This section searches 10 crystals of the CsCl type for a transverse speed of sound of 2.968 km/s ± 0.070 km/s. Calculations use PBEsol in ABINIT 10.8.3, one candidate at a time. Mean atomic mass is already known for each candidate:

| candidate | mean atomic mass (u) |
|---|---|
| AlIr | 110 |
| LaZn | 102 |
| ZrOs | 141 |
| LiIn | 61 |
| HfOs | 184 |
| TaNb | 137 |
| ZrRu | 96 |
| AlRh | 65 |
| AlRu | 64 |
| AlCo | 43 |

The choice of the next candidate follows a trend seen in earlier results for crystals of the CsCl type: a higher mean atomic mass mostly comes with a lower transverse speed of sound. The search starts with AlIr, which gives 2.713 km/s. The value is too low. ZrRu, whose mean atomic mass is lower at 96 u, is calculated next and gives 3.000 km/s. This crystal fits the search, which ends after two runs.